## Finding the biaxial strain in the (010) plane at which TiSi (Cmmm) reaches a chosen maximum zone-centre phonon frequency without LO shift

In this example we ask at which biaxial strain in the (010) plane the maximum zone-centre phonon frequency without LO shift of TiSi (Cmmm) reaches 362 cm⁻¹, within 2 cm⁻¹. We answer the question with calculations using PBE in CP2K. It should be kept in mind that runs are possible at -1.6, -0.8, 0 and +1.6 % and at no other settings.

A first calculation is made at +1.6 %. The result is 338 cm⁻¹. With the first run at an end of the range and its result too low, the remaining candidates lie on one side. -0.8 % is run next and gives 361 cm⁻¹. The result meets the target of 362 cm⁻¹ within the tolerance, and no further runs are needed.